**Adjusting the biaxial strain in the (0001) plane to set the mean nearest-neighbour distance of Sr2Hf7O16 (R-3)**

We sought the biaxial strain in the (0001) plane at which the mean nearest-neighbour distance of Sr2Hf7O16 (R-3) reaches 2.1123 Å, within 0.0008 Å, using PBE calculations in VASP. Runs can be carried out only at -2.25, -1.5, -0.75 and 0 %, with no intermediate settings.

The first run, at 0 %, gives 2.1178 Å. So far the value is too high. It is known that stretching a crystal usually moves its atoms apart, and the search therefore continues with -1.5 %, for which we obtain 2.1097 Å. From a straight line through the last two points, the target should lie at roughly -1.02 %. The run at -0.75 %, the nearest setting available, yields 2.1137 Å. No available setting reproduces 2.1123 Å within the tolerance. The results for the neighbouring settings -1.5 % and -0.75 % enclose the target, and the one for -0.75 %, 2.1137 Å, comes closest. Interpolating linearly between them places the target at about -1.01 %.